The maximum zone-centre phonon frequency without LO shift of 8 crystals of space group C222 is computed candidate by candidate at the MACE-MPA-0 level in MACE until a value of 120 cm⁻¹ within 30 cm⁻¹ is obtained. The following table lists the candidates together with their volume per atom, taken from earlier calculations.

```json
[
  {"candidate": "HfTaGe2O8", "volume per atom (Å³)": 12.665},
  {"candidate": "Ge3Sn9O16", "volume per atom (Å³)": 15.746},
  {"candidate": "Ti2MoSi4Ge2", "volume per atom (Å³)": 14.501},
  {"candidate": "GeC2O6", "volume per atom (Å³)": 10.766},
  {"candidate": "Ge2BiSb3Te8", "volume per atom (Å³)": 32.648},
  {"candidate": "Zr2HfTiSe8", "volume per atom (Å³)": 26.729},
  {"candidate": "AgSn8Sb", "volume per atom (Å³)": 27.964},
  {"candidate": "Al3P2N", "volume per atom (Å³)": 16.641}
]
```

Among crystals of space group C222, a lower maximum zone-centre phonon frequency without LO shift has mostly been found together with a larger volume per atom in earlier work. The selection is guided accordingly. The search begins with Al3P2N, for which a maximum zone-centre phonon frequency without LO shift of 532 cm⁻¹ is calculated. The value exceeds the target, so a candidate with a larger volume per atom is chosen. For Zr2HfTiSe8 (26.729 Å³), 204 cm⁻¹ is obtained. Taking a straight line through the preceding two results, a volume per atom near 29.313 Å³ is predicted. Among the remaining crystals, AgSn8Sb (27.964 Å³) is nearest and yields 123 cm⁻¹. The target of 120 cm⁻¹ is thus met by this crystal, and no further candidates were examined.